Using HSE06@PBE in GPAW, we calculated the band gap of one candidate at a time, looking among 11 crystals that contain sulfur for a value of 2.8 eV within 0.1 eV. We took the crystal structures as previously relaxed with r2SCAN.

The mean atomic mass of each candidate was already known and was listed in the table below.

| candidate | mean atomic mass (u) |
|---|---|
| AlAgTeS (P1) | 73.6 |
| Na3BS3 (C2/c) | 25.1 |
| KPt2S3 (R-3m) | 87.6 |
| Tl2SnBiAsS6 (P3) | 91.2 |
| Zn6Te5S (C2) | 88.5 |
| AlInHgTe2S2 (C2) | 94.5 |
| Ga2HgS4 (I-42m) | 66.9 |
| CdPb3Te2SeS (P1) | 137.5 |
| ZnCd2HgS4 (P3m1) | 77.4 |
| InCdS2Cl (P2/m) | 65.4 |
| RuS2 (Pa-3) | 55.1 |

For crystals that contain sulfur, earlier results indicated that a higher mean atomic mass mostly went with a smaller band gap. We used this to choose among the candidates.

The search started with ZnCd2HgS4. Its band gap was 1.6 eV. The value lay below the target, so the search moved to a lower mean atomic mass. For Na3BS3, with 25.1 u, the calculation gave 3.7 eV. The linear estimate from the last two runs was a mean atomic mass of about 47.5 u. Among the crystals left, RuS2, at 55.1 u, was nearest, and its calculation gave 1.7 eV. The search was closed after three runs. Based on what had been computed and on the rule that steered the choice of candidates, a mean atomic mass between 25.1 u and 55.1 u was expected for the wanted crystal. No untried candidate fell between those bounds. The result nearest to the goal was 3.7 eV, obtained for Na3BS3.